**Finding a crystal with a wanted density of states near the Fermi level among crystals that contain tantalum**

We search 9 crystals that contain tantalum for a density of states near the Fermi level of 0.33 states/eV per atom, within 0.02 states/eV per atom. Candidates are calculated one by one with PBE+SOC in the unnamed code.

Earlier calculations give the mean nearest-neighbour distance of each candidate:

```json
[
  {"candidate": "TaNb", "structure": "Cmmm", "mean nearest-neighbour distance (Å)": 2.87},
  {"candidate": "TaGe", "structure": "I-4m2", "mean nearest-neighbour distance (Å)": 2.60},
  {"candidate": "TaMo", "structure": "Cmmm", "mean nearest-neighbour distance (Å)": 2.76},
  {"candidate": "TaW", "structure": "Cmmm", "mean nearest-neighbour distance (Å)": 2.79},
  {"candidate": "TaSiC2", "structure": "P6_3mc", "mean nearest-neighbour distance (Å)": 1.97},
  {"candidate": "TaRe", "structure": "Cmmm", "mean nearest-neighbour distance (Å)": 2.75},
  {"candidate": "TaN", "structure": "wurtzite", "mean nearest-neighbour distance (Å)": 1.98},
  {"candidate": "TaC", "structure": "rock salt", "mean nearest-neighbour distance (Å)": 2.24},
  {"candidate": "TaSi2", "structure": "I4/mmm", "mean nearest-neighbour distance (Å)": 2.69}
]
```

For crystals that contain tantalum, earlier results show that a larger mean nearest-neighbour distance mostly goes with a higher density of states near the Fermi level. This guides the choice.

First comes TaN, with a result of 0.21 states/eV per atom. This lies below the target. We move to a larger mean nearest-neighbour distance and pick TaC (2.24 Å). It gives 0.32 states/eV per atom. So this crystal is the one. The search took two runs.